Share of Cl replaced by Br as a control parameter for the volume per atom of Mg4AsCl5 (P-62m)

The question addressed here is at which share of Cl replaced by Br the volume per atom of Mg4AsCl5 (P-62m) reaches 27.37 Å³, within 0.20 Å³. It is answered by LDA calculations in Quantum ESPRESSO. Only the settings 0, 20, 60, 80 and 100 % are accessible to the calculations.

The first run, at 80 %, gives 26.33 Å³. The first result lies below the target, but the direction in which to proceed cannot be inferred from one run. At 20 %, the value is 24.15 Å³.

The value moved away from the target. Reversing direction, the run at 100 % gives 27.47 Å³. The result is within the tolerance, so the search is complete after three runs. From interpolation between the calculated points, a value of exactly 27.37 Å³ corresponds to about 98.2 %.